### Finding the share of Ge replaced by Si that gives GeSn (Imm2) a set lattice parameter c

The task was to find the share of Ge replaced by Si that brought the lattice parameter c of GeSn (Imm2) to 7.435 Å, within 0.010 Å. Calculations were done with PET-OMat-S in UPET. The available runs covered 0, 25, 50, 75 and 100 % and no other settings.

A first run at 0 % gave 7.598 Å. Because the first run, at an extreme setting, already gave a value that was too high, the search could only move in one direction. 25 % came next and gave 7.543 Å. Following a straight line through the previous two runs to about 74 %, we ran at the nearest setting, 75 %, and obtained 7.435 Å. That result lay close enough to the target of 7.435 Å, so no further runs were made.